### Finding the biaxial strain in the (001) plane at which Si7SnC8 (Pm) reaches a target density

At which biaxial strain in the (001) plane the density of Si7SnC8 (Pm) comes to 3.847 g/cm³, within 0.010 g/cm³, is settled here by calculations with PBE in VASP. Only the settings -1.5, -0.75, 0, +0.75 and +1.5 % were available for the runs.

First, +1.5 % is tried, giving 3.726 g/cm³. It is known that stretching a crystal usually lowers its density. With the present value too low, the next run therefore uses +0.75 %, which yields 3.775 g/cm³. According to a linear estimate from the last two runs, the target lies near −0.35 %. The closest available setting, 0 %, gives 3.826 g/cm³. Still short of the target after a step in the right direction, the search goes on to −0.75 %. The result is 3.877 g/cm³. Between the neighbouring settings −0.75 % and 0 %, the results bracket the target of 3.847 g/cm³ without either falling inside the tolerance. The search therefore finds no suitable setting. Closest is 0 %, which gives 3.826 g/cm³, and a straight line between the two results meets the target at about −0.31 %.